The aim is a mean nearest-neighbour distance of 2.500 Å for NiPd (C2/m), with a tolerance of 0.001 Å. The required thickness of a film with (100) faces is located by a series of PBEsol calculations in VASP. The settings considered here are restricted to 4.3, 8.5, 12.8 and 17.1 Å.

The first run, at 12.8 Å, yields 2.503 Å. The value is too high. To determine which way the setting should be changed, a further run is performed at 4.3 Å, which gives 2.484 Å. The target lies between the results at 4.3 Å and 12.8 Å, so 8.5 Å is tried next, giving 2.500 Å. The result is therefore sufficiently close to the target of 2.500 Å, and no further runs were needed.